Which of 13 crystals that contain scandium has a minimum direct gap of 1.24 eV, within 0.09 eV? The minimum direct gap is calculated for one candidate at a time, with LDA in VASP 6.6.1. The following table gives the formation energy of each candidate. All values come from earlier calculations.

```
candidate    structure  formation energy (eV/atom)
ScTaGe2O6        Fm-3m                      -2.319
ScAlGaN3          Imm2                      -1.360
Sc2GeTe2Se2       Imm2                      -0.991
YScGa2N4          P4mm                      -1.195
Sc3AlInN5         I4mm                      -1.615
ScAgO2            P3m1                      -2.155
YScAlN3           Imm2                      -1.800
YScTa2O8            P2                      -3.612
ScGaCu2O4        P-3m1                      -2.132
Sc3InN4          Pm-3m                      -1.692
ScInO3            P3m1                      -2.830
CuScO2            R-3m                      -2.678
Sc4InN5           R-3m                      -1.841
```

The search relies on earlier results for crystals that contain scandium. In these, the minimum direct gap is mostly smaller where the formation energy is higher.

YScTa2O8 is calculated first. It gives 4.20 eV. The value is too high, so the search moves to a higher formation energy. Sc3InN4 has -1.692 eV/atom, and its result is 0.56 eV. Drawing a straight line through the last two results gives a formation energy of about -2.051 eV/atom. ScGaCu2O4, at -2.132 eV/atom, is the nearest candidate left. Its result is 1.75 eV. Linear estimate: formation energy about -1.943 eV/atom. Closest left: Sc4InN5, at -1.841 eV/atom. Value: 1.26 eV. This crystal fits. The search is complete after four runs.